The question is which pressure gives MoSi2 (I4/mmm) a volume per atom of 12.537 Å³, to within 0.040 Å³. I answered it with PBEsol calculations in VASP 6.6.1. Runs are only available at 0, 5, 10 and 15 GPa.

I started at 0 GPa and got 13.285 Å³. Pressure lowers the volume per atom. With the current value too high, that points to 5 GPa, and the run there gives 12.999 Å³. A linear estimate from the last two runs points to about 13.1 GPa, so I ran the nearest setting, 15 GPa: 12.510 Å³. That is close enough, so the search stops after three runs.